Here we search 9 crystals of space group Pmm2 for a density of 5.751 g/cm³, allowing 0.090 g/cm³ either way. Every calculation is a PBE run in ABINIT, made for one candidate before moving on.

The known mean atomic masses of the candidates are these.

| candidate | mean atomic mass (u) |
|---|---|
| BaSrZrTiO6 | 46.00 |
| NbPtIrW | 166.01 |
| Ba2Li2AsP | 65.74 |
| BaSrTi2O6 | 41.67 |
| SiSn2Pb | 118.18 |
| GaInAsN | 68.37 |
| Ca2Li2AsP | 33.32 |
| Sr2Li2AsP | 49.17 |
| Sn2SeS | 87.11 |

Among crystals of space group Pmm2, a higher mean atomic mass has mostly gone with a higher density in earlier results, and this guides which candidate to try.

The search opens with Ca2Li2AsP, which gives 2.655 g/cm³.

The result is below the target. The next candidate should have a higher mean atomic mass, and Ba2Li2AsP, at 65.74 u, gives 4.142 g/cm³.

Drawing a straight line through the two most recent results, we expect the target near a mean atomic mass of 100.82 u. The closest remaining candidate is Sn2SeS, at 87.11 u, which yields 5.378 g/cm³.

The target has not been reached, and so the next choice is SiSn2Pb, with a higher mean atomic mass (118.18 u). This gives 5.792 g/cm³.

This is the crystal that meets the target of 5.751 g/cm³, and we stop after four runs.